**Looking through crystals of space group I422 for the right density**

To find which of 8 crystals of space group I422 has a density within 0.2 g/cm³ of 4.9 g/cm³, I calculated the candidates in turn with PBEsol, using the unnamed code. These are the candidates, each with its known mean atomic mass:

```
candidate  mean atomic mass (u)
KNaAl2Te4                  78.3
Ta4BC                     124.4
Ga4CuIr                    89.1
Al4CuRu                    45.4
In4CuAg                   105.1
KNaGa2Te4                  89.0
GaIn3Se4                   91.3
Al4CuPt                    61.1
```

From what we already know about crystals of space group I422, a higher density usually comes with a higher mean atomic mass. That guided the next pick.

I began with Ga4CuIr and found a density of 9.7 g/cm³.

Too high. Next I took Al4CuRu, whose mean atomic mass is lower (45.4 u), and got 5.0 g/cm³.

That makes this the crystal I was after, matching 4.9 g/cm³ closely enough.